# A target volume per atom among crystals of three elements

To find which of 12 crystals of three elements reaches a volume per atom of 21.5 Å³ within 0.8 Å³, calculations with PBEsol+D3(BJ) in GPAW are made candidate by candidate.

The following table gives the known mean atomic mass of each candidate.

```
candidate         mean atomic mass (u)
Al2GaSb3 (P3m1)                  81.49
Na3ClO (Pm-3m)                   24.08
B2AsP (P-4m2)                    31.88
Hg4SeS3 (P-43m)                 122.19
GaInSb2 (P-4m2)                 107.02
MgSiAs2 (I-42d)                  50.56
GaAlSb2 (R3m)                    85.06
Ga2SeS (P3m1)                    62.62
Cd3HgTe4 (P-43m)                131.03
CaMg2As2 (P-3m1)                 47.71
MgZnO2 (P4/mmm)                  30.42
B4AsN3 (P-43m)                   20.02
```

For crystals of three elements, earlier results indicate that the volume per atom is mostly larger where the mean atomic mass is higher. The search uses this as a guide.

1. For MgZnO2, the first candidate, the result is 9.3 Å³.
2. The value falls short, so the choice falls on a higher mean atomic mass: GaAlSb2 (85.06 u) yields 28.0 Å³.
3. By a linear estimate from the last two results, the target corresponds to a mean atomic mass of about 66.07 u. The closest remaining candidate, Ga2SeS at 62.62 u, gives 21.8 Å³.

The crystal thus meets the target within the tolerance, and the search ended.